Calculations with WC in Quantum ESPRESSO, carried out for one candidate at a time, are used to find which of 11 crystals that contain sulfur has a minimum direct gap of 0.380 eV within 0.060 eV. A relaxation with r2SCAN preceded these calculations and supplied the crystal structures.

The following table gives the known mean atomic mass of every candidate.

```
candidate   structure  mean atomic mass (u)
Zn4CdS5           R3m                 53.42
Zn2BeSeS2        P3m1                 47.14
Rb2TiCu2S4   P4_2/mcm                 52.68
MgCd2S3        P6_3mc                 57.55
Mg5HgS6          P3m1                 42.87
PtS          P4_2/mmc                113.57
CdPb2S3          Immm                103.83
Ca3SiS           Imma                 36.08
GeBi2Te2S2         Cm                115.70
BaCu2S2        I4/mmm                 65.71
GaInS3           C2/m                 56.14
```

The choice of candidates rests on a trend seen in earlier results for crystals that contain sulfur, where a higher mean atomic mass mostly comes with a smaller minimum direct gap.

1. The search begins with Ca3SiS, whose minimum direct gap comes out as 0.577 eV.
2. As the result exceeds the target, the next candidate has a higher mean atomic mass. This is Zn2BeSeS2, at 47.14 u, which gives 1.820 eV.
3. For Zn2BeSeS2, the value departs from the target rather than approaching it. The mean atomic mass thus accounts for only part of the variation, and further candidates are needed. A result above the target calls for a crystal with a higher mean atomic mass. The next candidate, GeBi2Te2S2 (115.70 u), gives 0.309 eV.
4. The last two results, taken on a straight line, point to a mean atomic mass of about 112.48 u. The closest remaining crystal, PtS with 113.57 u, gives 0.380 eV.

This crystal thus meets the target of 0.380 eV within the tolerance and ends the search after four runs.